Among 8 crystals of space group Imma that contain oxygen, a crystal with a bulk modulus of 181.0 GPa, within 2.0 GPa, is sought. Candidates are calculated one after the other with SevenNet-0 in SevenNet 0.13.0.

For each candidate, the volume per atom has been determined in earlier calculations. These values are collected in the table below.

```
candidate	volume per atom (Å³)
ZnCdGeO4	12.242
BaZrTi2O7	12.719
AlInCdO4	12.577
YAlO3	10.438
ScAlO3	9.792
LaAlO3	11.144
ZnCdSnO4	13.395
AlCuSnO4	11.355
```

The selection is guided by a trend seen in earlier results for crystals of space group Imma that contain oxygen: where the volume per atom is larger, the bulk modulus is mostly lower.

A first calculation was made for AlCuSnO4, giving 126.6 GPa. To bring the result up, a candidate with a smaller volume per atom is needed. The next calculation is for ScAlO3, with a volume per atom of 9.792 Å³, and gives 209.7 GPa. A straight line through the last two results puts the target at a volume per atom of about 10.332 Å³. Of the remaining candidates, YAlO3 comes nearest (10.438 Å³), and it gave 182.0 GPa. This crystal is therefore taken to be the one sought, and the search is concluded after three runs.